Selecting a crystal by its band gap from among crystals that contain gallium

We search 15 crystals that contain gallium for one whose band gap equals 4.763 eV within 0.200 eV. Each candidate requires a calculation with HSE06, carried out in VASP. Structural relaxation was carried out beforehand, with PBEsol. Each candidate's mean atomic mass is available beforehand and is shown in the table.

```
candidate            mean atomic mass (u)
Rb4NbGaF12 (P-3m1)                   40.7
ScGaN2 (Pmmn)                        35.7
ScGaN2 (Fd-3m)                       35.7
Al4GaSb2P3 (R3m)                     51.4
ScGa2InN4 (P-42m)                    44.4
GaSb (NiAs type)                     95.7
AlGa3SbAs3 (P3m1)                    72.8
AlGa3SbP3 (R3m)                      56.4
Ga2InP3 (I-4m2)                      57.9
Ga3BP2N2 (Pm)                        38.7
Ga4Bi2SbP (I-42m)                   106.2
MgAlGaO4 (R3m)                       26.4
Al3Ga2InP6 (Cm)                      43.4
AlGa3In2Sb3As3 (P1)                  88.0
GaInSb2 (Ima2)                      107.0
```

Among crystals that contain gallium, a higher mean atomic mass has mostly been found together with a smaller band gap in earlier results. The search makes use of this.

The calculation for GaInSb2, the first candidate, yields 0.379 eV. Since the value lies below the target, Ga3BP2N2 follows, with its lower mean atomic mass of 38.7 u. It yields 0.000 eV. The result for Ga3BP2N2 moved away from the target, against the rule of thumb, so the mean atomic mass is not all that counts. The search continues. Since the value lies below the target, ScGaN2 (Pmmn) follows, with its lower mean atomic mass of 35.7 u. It yields 2.681 eV. The result falls short of the target. The next candidate therefore has a lower mean atomic mass: MgAlGaO4 (26.4 u), which gives 4.705 eV. Since this is within the tolerance, this crystal is the one that was looked for.